The task is to find the strain along [0001] under uniaxial stress that gives Zn2TeSe (R3m) a band gap of 0.436 eV within 0.007 eV. Each run is an LDA calculation in CP2K. We can run the calculations at 0, +1, +2 and +3 % and at no other setting.

Starting at +2 %, the result is 0.391 eV. Too low, and one result says nothing about the direction. The next run, at +1 %, gives 0.438 eV.

This is close enough to 0.436 eV, and the search ends after two runs. Interpolated, the exact target of 0.436 eV corresponds to about +1.04 %.